The aim is to find which of 12 crystals of space group P3m1 has a shear modulus of 71.61 GPa, to within 6.00 GPa. The shear modulus is calculated with PET-OMAD-S in UPET 0.3.1, one candidate at a time.

Previous calculations give the mean nearest-neighbour distance for each of the candidates. These values are set out in the table that follows.

```
candidate    mean nearest-neighbour distance (Å)
Mg2CdAsP                                   2.653
NbMo2CN2                                   2.164
Al5GaSb2As4                                2.491
GaInBi2                                    2.790
RbAu3IN                                    2.396
Al2GaIn3N6                                 1.996
Zn3CuAg                                    2.479
ZrW2MoN4                                   2.169
Zn3Be2Hg3S8                                2.281
Hf5TaCN5                                   2.233
ZrTiNbN3                                   2.171
Ga3InB2P6                                  2.177
```

The choice is guided by earlier results for crystals of space group P3m1: within that group, those with a larger mean nearest-neighbour distance mostly show a lower shear modulus. First, RbAu3IN is calculated, giving a shear modulus of 7.00 GPa. The result is below the target, which points to a crystal with a smaller mean nearest-neighbour distance. Ga3InB2P6, whose mean nearest-neighbour distance is 2.177 Å, gives 49.01 GPa. A linear estimate from the last two results places the target at a mean nearest-neighbour distance of about 2.059 Å. The nearest remaining candidate is Al2GaIn3N6, at 1.996 Å, which yields 67.46 GPa. The crystal sought has therefore been found, after three runs.